Calculations with LAK in VASP 6.6.1 serve to find the strain along [001] under uniaxial stress that brings the volume per atom of HfTiNb2N4 (P2/m) to 10.96 Å³, to within 0.01 Å³. Calculations are available only at -1, -0.5, 0, +0.5 and +1 %, so the answer must be chosen from these settings.

At −0.5 %, the starting point, the result is 10.91 Å³.

The value so far is too low. Since stretching a crystal usually gives it more volume, the next run uses 0 %, which gives 10.94 Å³.

A linear estimate places the target at about +0.33 %. At +0.5 %, the nearest available setting, the result is 10.96 Å³.

The target of 10.96 Å³ is thereby reached within the tolerance, after three runs in total.

All runs discussed so far are collected in the following table in chronological order.

```json
[
  {"strain (%)": -0.5, "volume per atom (Å³)": 10.91},
  {"strain (%)": 0, "volume per atom (Å³)": 10.94},
  {"strain (%)": 0.5, "volume per atom (Å³)": 10.96}
]
```